Which biaxial strain in the (010) plane gives WAs2 (C2/m) a mean nearest-neighbour distance of 2.5348 Å, within 0.0020 Å? Runs with HSE06 in the unnamed code settle the question. Calculations are available only at the following settings: -1.2, 0, +1.2 and +2.4 %.

The search begins at 0 %, with a result of 2.5202 Å.

It is known that stretching a crystal usually moves its atoms apart. As the value is too low, the search moves to +2.4 % and obtains 2.5493 Å.

The last two runs, joined by a straight line, meet the target at about +1.2 %. The run at +1.2 %, the nearest available, gives 2.5343 Å.

With this value inside the tolerance, the search is complete after three runs.